For NiRuSi4 (R-3m), the question is which pressure yields a mean nearest-neighbour distance of 2.361 Å, within 0.002 Å. The answer is sought through SevenNet-0 calculations performed with SevenNet. Results can be obtained at 0, 2, 4 and 8 GPa. Intermediate or additional settings are not available.

The search begins at 0 GPa, which gives 2.372 Å. At this stage the result is too high. It is known that pressure usually brings the atoms closer together. The search therefore moves to 2 GPa, where the value is 2.361 Å. The target is thereby reached within the tolerance, which ends the search after a total of two runs.